To find the biaxial strain in the (111) plane that brings the volume per atom of BaS (rock salt) to 31.9 Å³ (within 0.1 Å³), I ran a series of PBEsol calculations with Quantum ESPRESSO 7.5. Only the following settings are available for the runs: -1.5, -0.75, 0, +0.75 and +1.5 %.

At +1.5 % the result is 32.4 Å³. At this point the result is too high. The physics helps here: stretching a crystal usually gives it more volume. So +0.75 % is the sensible next step, and it returns 32.1 Å³. From the last two results, a straight line hits the target at roughly +0.25 %. The nearest setting, 0 %, gives 31.9 Å³. The result is within the tolerance around the target, which ends the search after three runs.